Here are 9 crystals of space group I4/mmm that contain silver. We want one whose volume per atom comes to 16.2 Å³, within 0.3 Å³. Candidates are calculated one after another with LDA in Quantum ESPRESSO. For every candidate, the mean atomic mass is already known:

| candidate | mean atomic mass (u) |
|---|---|
| YAg2 | 102 |
| ScAg2 | 87 |
| La2Hf3Ag2O10 | 70 |
| La2Ti3Ag2O10 | 47 |
| La2Ag2Ge3O10 | 51 |
| La2Zr3Ag2O10 | 55 |
| Ti2Ag | 68 |
| KAg2BN2 | 49 |
| SrAg2Si2 | 72 |

In earlier results for crystals of space group I4/mmm that contain silver, those with a higher mean atomic mass mostly had a larger volume per atom. This rule shapes which candidate comes next.

1. The search opens with La2Ti3Ag2O10. Its volume per atom is 11.8 Å³.
2. The result falls short. We turn to a crystal with a higher mean atomic mass: SrAg2Si2, at 72 u. Its result is 18.9 Å³.
3. A linear estimate from the last two results points to a mean atomic mass near 62 u. The closest remaining candidate is Ti2Ag, with 68 u. Its result is 16.0 Å³.

That result is close enough to the target of 16.2 Å³. The search ends with this crystal.